# Finding the right biaxial strain in the (11-20) plane for a target mean nearest-neighbour distance in YScIn2N4 (P3m1)

My question here is simple: what biaxial strain in the (11-20) plane brings the mean nearest-neighbour distance of YScIn2N4 (P3m1) to 2.143 Å, give or take 0.001 Å? To find out, I ran PBEsol calculations in Quantum ESPRESSO 7.5. I could only run the calculations at -3, -1.5, 0, +1.5 and +3 %, so the answer has to come from those settings.

My first run, at 0 %, gives 2.136 Å. So far the value was too low. It is well established that stretching a crystal usually moves its atoms apart, so the next setting to try was +3 %, and it gave 2.150 Å. The linear estimate from the last two runs is about +1.5 %. The nearest setting I can use is +1.5 %, which gives 2.143 Å. This is within the tolerance, so the search is over.